Worked example: the share of Se replaced by Te at which ZrHf2Se5S (Cm) reaches a given lattice parameter c

The task is to find the share of Se replaced by Te at which ZrHf2Se5S (Cm) has a lattice parameter c of 6.6256 Å, within 0.0100 Å. Each trial is a rev-vdW-DF2 calculation in VASP. It should be borne in mind that the computations are limited to 0, 20, 60, 80 and 100 %.

We begin at 60 % and obtain 6.5297 Å. Since the result is too low and its trend is not yet known, a second calculation is carried out at 100 %, giving 6.6588 Å.

With the target bracketed by 60 % and 100 %, the next trial is at 80 %, which returns 6.6226 Å. We are within the tolerance, so the search is complete.